For Os (hcp), the aim is a Fermi velocity of 7.61 ×10⁵ m/s within 0.02 ×10⁵ m/s, reached by varying the biaxial strain in the (11-20) plane. The runs use PBE in the unnamed plane-wave code. Calculations are available only at the settings 0, +1, +2 and +3 %.

At 0 %, the initial run gives 7.74 ×10⁵ m/s. The value from the first run, made at the end of the available range, is too high. The search accordingly moves to the settings that remain on one side, beginning with +1 %, which gives 7.60 ×10⁵ m/s. This is within the tolerance, and the search ends after two runs.